The task is to find the pressure that brings the maximum zone-centre phonon frequency without LO shift of SrO (rock salt) to 266.0 cm⁻¹, within 3.0 cm⁻¹. Each run uses PBEsol in VASP. Only the settings 0, 3, 6 and 12 GPa are available for this search.

The initial setting is 3 GPa, and the result is 224.3 cm⁻¹.

The result lies below the target. A second run at 12 GPa shows the direction and gives 267.5 cm⁻¹. This lies within the tolerance, so the search stops here.